# Screening crystals that contain silver for a target longitudinal speed of sound

From a set of 14 crystals that contain silver, a crystal with a longitudinal speed of sound of 4.208 km/s is sought, with a tolerance of 0.070 km/s. The longitudinal speed of sound is computed for one candidate at a time using PBEsol in GPAW 26.7.0.

The table below lists the previously calculated volume per atom for each of the candidates.

```
candidate          volume per atom (Å³)
Mg3Ag2Te4 (P-43m)                  30.1
CoAg (P4/nmm)                      13.7
LiLaAg2 (P4/mmm)                   22.3
CsAg3Cl4 (Pm-3m)                   25.7
CaMgInAgSe4 (I-4)                  28.6
LuYAgOs (F-43m)                    19.9
LiAlAg2 (Heusler)                  15.2
AgRu3 (P4/mmm)                     14.2
Ta7Ag (Im-3m)                      17.4
AgGaS2 (P3m1)                      18.5
BaAgBi (P6_3/mmc)                  32.1
ScAg (CsCl type)                   19.3
ZrAg (P4/nmm)                      19.3
Ag2PbS2 (P-3m1)                    21.3
```

Earlier results for crystals that contain silver show that those with a larger volume per atom mostly have a lower longitudinal speed of sound. This relation is used to guide the choice of candidates.

For BaAgBi, the first crystal considered, the calculation gives 3.079 km/s. Being below the target, this result points to a crystal with a smaller volume per atom. LiLaAg2, whose volume per atom is 22.3 Å³, gives 3.276 km/s. The value lies below the target. The search therefore moves to LiAlAg2, whose volume per atom of 15.2 Å³ is smaller, and obtains 4.481 km/s. From the last two results, a linear estimate indicates a volume per atom of approximately 16.8 Å³. The next candidate is therefore Ta7Ag (17.4 Å³), with the result 4.205 km/s. With this result the search is complete after four runs. The crystal matches 4.208 km/s within the tolerance.